Goal: find the pressure at which Ga3PN2 (P6_3mc) has a lattice parameter a of 3.40 Å (±0.01 Å). All runs used MACE-MPA-0 in MACE 0.3.16. Runs are only available at 0, 1.5, 3 and 6 GPa.

Starting at 6 GPa: 3.32 Å. Since pressure usually shortens the lattice parameters and the value so far is too low, 3 GPa is the next setting to try. It gives 3.36 Å. Drawing a straight line through the last two results gives about 0.0 GPa. At 0 GPa, the closest setting, the result is 3.40 Å. That meets the target of 3.40 Å within the tolerance, so no further runs are needed.

The table lists every run from above in the order it was made.

| pressure (GPa) | a (Å) |
|---|---|
| 6 | 3.32 |
| 3 | 3.36 |
| 0 | 3.40 |